At which share of W replaced by Mn does W7Mo (P-4m2) have a lattice parameter c of 5.0307 Å? A deviation of up to 0.0030 Å is accepted. The search uses SevenNet-0 calculations run in SevenNet. The set of accessible settings is limited to 0, 3.57, 7.14 and 14.29 %.

A first run at 3.57 % gives 5.0444 Å. This is above the target. A second point is needed to see the trend. It is taken at 0 % and gives 5.0621 Å. By a straight line through the last two points, the target lies near 6.3 %. 7.14 % is the nearest setting available. It yields 5.0291 Å. The target of 5.0307 Å is met within the tolerance. The search stops here.